## Determination of the share of In replaced by Al at which GaIn3P4 (Pm) attains a specified transverse speed of sound

The aim is a transverse speed of sound of 3.22 km/s (tolerance 0.07 km/s) for GaIn3P4 (Pm), to be reached by adjusting the share of In replaced by Al. All runs are carried out with the unnamed plane-wave code at the r2SCAN level. Calculations are available only at the settings 0, 33.3, 66.7 and 100 %.

The search is begun at 0 %, where 2.87 km/s is found. At the outermost setting used in the first run, the value came out too low, which leaves only the settings on one side. Of these, 66.7 % is taken next and gives 3.66 km/s.

On a straight line through the last two results the target lies near 30 %. This is approximated by 33.3 %, which gives 3.22 km/s. With this result inside the tolerance, the search is complete after three runs.